The question addressed here is at which biaxial strain in the (0001) plane the density of Ti4Al2CN (P-3m1) reaches 4.09 g/cm³, within 0.01 g/cm³, and it is answered by PET-OMat-S calculations in UPET 0.3.1. Calculations are available only at 0, +0.75, +1.5 and +2.25 %, so the answer can be given only in terms of these settings.

Starting at 0 %, the first run returns 4.13 g/cm³.

The value obtained so far is too high, and since stretching a crystal usually lowers its density, the next run was placed at +0.75 %, which gave 4.08 g/cm³.

This lies within the tolerance of the target, and the search therefore ends here.

If one interpolates between the runs, exactly 4.09 g/cm³ is expected at about +0.600 %.